From a set of 9 crystals that contain titanium, a crystal with a bulk modulus of 197.3 GPa, allowing a deviation of 4.0 GPa, is to be found. Each candidate is calculated individually in UPET at the PET-OMat-S level. Earlier calculations provide the formation energy for each candidate. These values are collected below.

```
candidate	structure	formation energy (eV/atom)
Ti2V2Si3Sn	Pm	-0.3578
Ti2Al9Ni2Cu2	P3m1	-0.2845
HfTi3N2	Amm2	-1.3236
SrTiNi2As2	R3m	-0.6691
Ti2NiRuSi2	P2_1/m	-0.8112
ZrHfTi2Si4Ge4	P2	-0.4635
Ti5MoC6	C2/m	-0.7750
TiTa2Al9	Fmmm	-0.3481
Ti3Si3N8	R3	-1.1036
```

The choice of candidates is guided by earlier results for crystals that contain titanium, in which a higher formation energy mostly goes with a lower bulk modulus.

1. The first candidate is ZrHfTi2Si4Ge4, for which a bulk modulus of 118.4 GPa is obtained.
2. A lower formation energy is sought in the next candidate because the last result lies below the target. This leads to Ti3Si3N8, with -1.1036 eV/atom, which gives 196.0 GPa.

The target is thereby met within the tolerance, and this crystal is taken as the one looked for.